# Search among films that contain tantalum for a given ionisation energy

Among 11 films that contain tantalum, one with an ionisation energy of 5.64 eV, within 0.10 eV, is sought. The ionisation energy is obtained with PBEsol in GPAW, one candidate per run. Earlier calculations provide the band gap of all candidates. They are collected in the table below.

```
candidate         crystal structure                     film  band gap (eV)
TaAlO4(010)                    C2/c                   15.0 Å           3.04
Ta3N5(001)                     Cmcm                   10.2 Å           1.16
TaNbAg2O6(11-20)                R-3                   10.9 Å           1.72
Na2TaNbO6(11-20)                R-3                   11.0 Å           2.76
Hf3Ta2O10(001)                    –   8 Å, Ta at the surface           0.18
ScTaO4(001)                    P2/c                    5.1 Å           2.91
Ta3In3Te4O8(001)                  –   8 Å, Te at the surface           0.15
Ta2SbN5(001)                      –  10 Å, Sb at the surface           0.56
TaAgO3(11-20)                  R-3c                    8.2 Å           1.81
TaSiC2(11-20)                   R3m                    6.4 Å           0.15
TaBO4(110)                 I4_1/amd                    6.6 Å           3.32
```

To steer the search, the trend from earlier results for films that contain tantalum is used. Where the band gap is larger, the ionisation energy is mostly higher as well. The first calculation, for Ta2SbN5(001), yields an ionisation energy of 5.06 eV. The value falls short of the target, so the search moves to a larger band gap. Ta3N5(001), at 1.16 eV, gives 4.77 eV. Contrary to the expected trend, Ta3N5(001) moved the value away from the target. The band gap is therefore not the only factor, and the search goes on. Since the value is below the target, a crystal with a larger band gap is chosen next. This is TaAgO3(11-20) (1.81 eV), which gives 5.88 eV. Fitting a straight line to the last two points gives a target band gap near 1.67 eV. TaNbAg2O6(11-20), with 1.72 eV, is the nearest candidate left and gives 5.66 eV. This crystal meets the target, which ends the search.